# Finding the pressure that gives BaTe (rock salt) a chosen mean nearest-neighbour distance

Using SIESTA with PBEsol, we search for the pressure at which the mean nearest-neighbour distance of BaTe (rock salt) equals 3.4524 Å to within 0.0030 Å. The settings open to us are limited to 0, 0.5, 1 and 2 GPa, so only these can be considered.

Our starting point is 0 GPa. There the result is 3.4711 Å.
We know that pressure usually brings the atoms closer together. With the current value too high, this points to 0.5 GPa as the next setting, and the run there gives 3.4541 Å.
The result is within the tolerance of the target value, so no further runs are needed. In total the search took two runs.